Here the search runs over 11 crystals that contain chromium: the aim is an elastic constant C13 of 104.90 GPa, within 3.00 GPa, and each candidate is calculated on its own with PBE in VASP.

Previous calculations supply the formation energy of all the candidates, gathered in the table below.

```
candidate	structure	formation energy (eV/atom)
NbCr2MoN2	P4mm	-0.5254
HfCrN2	P4/mmm	-1.1118
CrAgS2	R3m	-0.4779
TiCrC	R3m	-0.3777
TaCrC2	P4/mmm	-0.2156
TiCrN2	P4/mmm	-1.0938
Cs2CrAgCl6	P-3m1	-1.4181
ZrCrN2	P4/mmm	-1.0440
Cr2CN	P4/mmm	-0.1313
CrSi2	P6_422	-0.3567
TiCrCN	P4/mmm	-0.6861
```

Previous results for crystals that contain chromium suggest a useful rule: where the formation energy is higher, the elastic constant C13 is mostly higher too. The search makes use of this. Beginning with Cr2CN, we obtain an elastic constant C13 of 126.22 GPa. Since the value is above the target, a crystal with a lower formation energy comes next. CrSi2, whose formation energy is −0.3567 eV/atom, yields 105.18 GPa. With that result, the search has found its crystal, after two runs.